### Crystals of space group P31m that contain sulfur and the search for a wanted band gap

The task is to find, among 10 crystals of space group P31m that contain sulfur, a crystal with a band gap of 1.59 eV within 0.06 eV. We use PBEsol in VASP and treat the candidates one by one. Each candidate comes with a known mean atomic mass, listed here.

```
candidate      mean atomic mass (u)
Hg3SeS2                       124.1
Al2GaAg3S6                     53.3
Cd3Hg3TeSe2S3                 110.1
Zn3SeS2                        56.5
Al6SeC3S2                      28.4
Na6S5O                         26.2
Mg3Hg3Se5S                     91.8
Cr3Ag2TeSe5S                   77.2
Cd12TeSe2S9                    80.1
Cd3SeS2                        80.1
```

The choice of the next candidate follows a trend seen in earlier results for crystals of space group P31m that contain sulfur: a higher mean atomic mass mostly comes with a smaller band gap.

A first calculation, for Mg3Hg3Se5S, returns 0.35 eV. This result is too low, so we turn to a crystal with a lower mean atomic mass: Al6SeC3S2, whose mean atomic mass is 28.4 u. It gives 1.57 eV. The result meets the target of 1.59 eV, so this crystal is the one sought.